For ZnSe (P6_3mc), the biaxial strain in the (0001) plane is sought at which the minimum direct gap comes to 2.996 eV, with a tolerance of 0.030 eV. The runs are PBE0@PBE calculations performed in GPAW. The crystal structures used here had previously been relaxed with PBEsol. The set of settings at which runs are possible is limited to 0, +1.2, +2.4 and +3.6 %.

A first calculation at 0 % gives 3.169 eV. The search began at an extreme of the available settings. The value obtained there was too high, which leaves only settings on one side. Of these, +2.4 % is taken next and gives 2.902 eV. A linear estimate from the last two runs gives about +1.6 %. Since +1.2 % is the nearest available setting, it is used next, yielding 3.053 eV. The search ends without a suitable setting. Although 2.996 eV lies between the results for the adjacent settings +1.2 % and +2.4 %, both fall outside the tolerance. The nearer result is that for +1.2 %, 3.053 eV, and a straight line between the two reaches the target at about +1.7 %.